This workflow looks for the pressure that brings the bulk modulus of ZnO (rock salt) to 241 GPa, with a tolerance of 3 GPa. The calculations use PET-OMAD-S in UPET. No run can be made at settings other than 0, 3, 6 and 12 GPa.

The search starts at 0 GPa, where the result is 172 GPa.

The first run used the setting at one end of the available range, and its result was too low. Only settings on one side of it remain, so the next run uses 3 GPa, which gives 202 GPa.

From the last two runs, a linear estimate puts the target at about 6.9 GPa. The run is made at 6 GPa, the nearest available setting, and gives 221 GPa.

A linear estimate from the last two results places the target near 9.2 GPa. The next run is therefore at 12 GPa, the closest setting available, and it gives 240 GPa.

This result is within the tolerance, so the search ends here.